A crystal with the wanted minimum direct gap among crystals of three elements

Question: which of 12 crystals of three elements reaches a minimum direct gap of 6.222 eV, to within 0.200 eV? Candidates are run one after another with r2SCAN+rVV10 in VASP 6.6.1. Before these calculations, all structures had been relaxed with r2SCAN.

The table below gives the known mean atomic mass of each candidate.

| candidate | structure | mean atomic mass (u) |
|---|---|---|
| PNO | Cc | 20 |
| AgSbS2 | C2/c | 73 |
| Sr4Bi2O | I4/mmm | 112 |
| Al2In3Sb5 | Imm2 | 101 |
| KInS2 | R-3m | 55 |
| PbSe2O5 | P2_1/c | 56 |
| Sc3GaO6 | R3 | 30 |
| SiGeSn2 | P2_1/m | 85 |
| Al3Ga5N8 | P3m1 | 34 |
| NaAu3S2 | C2/m | 113 |
| InAlN2 | P-6m2 | 42 |
| LiLuO2 | I4_1/amd | 53 |

In earlier results for crystals of three elements, the ones with a higher mean atomic mass have mostly had a smaller minimum direct gap. We use this to pick the next candidate.

We start with SiGeSn2, which gives 0.200 eV. Since that is too low, we pick PNO, whose mean atomic mass is lower at 20 u. Its result is 6.306 eV. This crystal is the one we were after, and the search ends.